The aim was to find, among 10 crystals of space group P31m, a crystal whose band gap is 5.54 eV to within 0.08 eV. Each candidate was calculated separately using mBJ in VASP. The crystal structures had been relaxed with PBEsol before these calculations. For guidance, the table gives the known mean atomic mass of every candidate.

| candidate | mean atomic mass (u) |
|---|---|
| Al2Ga3InSb6 | 92.38 |
| Zn3Hg3TeSe5 | 110.03 |
| Na6S5O | 26.19 |
| AlGa2In3N6 | 49.58 |
| Al5InAs6 | 58.27 |
| Ga3B3As5N | 52.52 |
| Al3Ga2BAs6 | 56.73 |
| InB5N6 | 21.08 |
| Zn3Hg3Te5Se | 126.24 |
| MgZn5O6 | 37.27 |

Among crystals of space group P31m, a higher mean atomic mass has generally gone together with a smaller band gap in earlier results. The selection here is guided accordingly.

For the first candidate, Na6S5O, the band gap comes out as 2.07 eV. Too low, so InB5N6 was next, as its mean atomic mass of 21.08 u is lower. The result was 5.51 eV. This crystal is accordingly the one that was being looked for, and no further candidates need to be examined.